At which biaxial strain in the (001) plane does the in-plane stress of Ge7Sn (Pmm2) come to 0.7 GPa, within 0.2 GPa? We answer this with GFN1-xTB runs in tblite 0.8.0. We can run the calculations only at -1.6, -0.8, +0.8 and +1.6 %.

First run at -0.8 %: -1.0 GPa.

The value so far is too low. Since more stretching needs more tensile stress, the next run moves to +0.8 %, which gives 0.8 GPa. The value is close enough to 0.7 GPa, so the search closes after two runs.